Finding the biaxial strain in the (001) plane that gives Sc2Ta2Al3GaSi4 (C2) a chosen volume per atom

We seek the biaxial strain in the (001) plane at which Sc2Ta2Al3GaSi4 (C2) has a volume per atom of 16.15 Å³, within 0.03 Å³. The calculations use PBE in GPAW. We can run the calculation at -3, -2, -1 and 0 %, and at no other setting.

We start at 0 %. The result is 16.61 Å³.

The value so far is too high. We know that stretching a crystal usually gives it more volume. The next setting is therefore -1 %. It gives 16.39 Å³.

A straight line through the last two runs reaches the target at about -2.1 %. The nearest available setting is -2 %. It gives 16.16 Å³.

That lies within the tolerance. The search took three runs.